**Selection of a crystal with a given density of states near the Fermi level from a set of crystals that contain vanadium**

Among 9 crystals that contain vanadium, the one with a density of states near the Fermi level of 0.876 states/eV per atom, within 0.020 states/eV per atom, is sought. The density of states near the Fermi level is calculated for one candidate at a time with vdW-DF-C09 in SIESTA. All calculations were performed on structures previously relaxed with PBEsol.

The following table gives the known mean atomic mass of each candidate.

```
candidate	mean atomic mass (u)
Ti2VCN2 (I4/mmm)	31
HfVSiC (R3m)	67
VSnO4 (Cmmm)	39
TaVSiC (R3m)	68
V2MnFe (P4/mmm)	53
ZrVSiC (R3m)	46
V2N (P-31m)	39
VWC2 (R-3m)	65
VPd4Ge (P-6m2)	92
```

In earlier results for crystals that contain vanadium, the mean atomic mass and the density of states near the Fermi level mostly increase together. This relation, limited to crystals that contain vanadium, served as a guide in the search.

Starting with V2N, a value of 0.526 states/eV per atom is obtained. As the value falls short of the target, a candidate with a higher mean atomic mass is chosen, namely HfVSiC (67 u), which yields 0.689 states/eV per atom. This result is too low, so a crystal with a higher mean atomic mass is taken next: VPd4Ge, with a mean atomic mass of 92 u. It gives 0.956 states/eV per atom. As the value exceeds the target, a candidate with a lower mean atomic mass is chosen, namely TaVSiC (68 u), which yields 0.887 states/eV per atom. As this value lies within the tolerance of the target, the search among the crystals was concluded with this candidate.